This report covers a search among 15 crystals that contain gallium for a minimum direct gap of 0.693 eV within 0.090 eV. Each candidate is calculated separately with LDA in CP2K.

The mean nearest-neighbour distance of each candidate is known from earlier calculations and is listed below.

| candidate | structure | mean nearest-neighbour distance (Å) |
|---|---|---|
| ScAlGaN3 | Cm | 1.9169 |
| Al2GaB3N6 | Amm2 | 1.6472 |
| Y2GaInO6 | P-6m2 | 2.0456 |
| Al3GaSb4 | P-43m | 2.6349 |
| Zn2Al3GaO8 | Cm | 1.8864 |
| AlGa5As6 | Pm | 2.4332 |
| ScGa2BN4 | Cm | 1.7597 |
| AlGaCu2Se4 | I-4 | 2.3805 |
| Ga5CuSe8 | P-42m | 2.3928 |
| AlGaIn3As3P2 | Cm | 2.4511 |
| Al2Ga2AsP3 | Amm2 | 2.3547 |
| AlGa2Sb3 | I-4m2 | 2.6275 |
| AlGa2InS6 | Cm | 2.3065 |
| GaInN2 | Cm | 1.9908 |
| Ga3InP4 | R3m | 2.3566 |

Among crystals that contain gallium, a larger mean nearest-neighbour distance has mostly gone with a smaller minimum direct gap in earlier results, and the search uses this to choose the next candidate.

Starting with Y2GaInO6, the calculated minimum direct gap is 2.685 eV. Above target. The next candidate, Al3GaSb4, has a larger mean nearest-neighbour distance of 2.6349 Å and returns 0.686 eV. The search ends with Al3GaSb4, which gives 0.686 eV. Two runs were needed.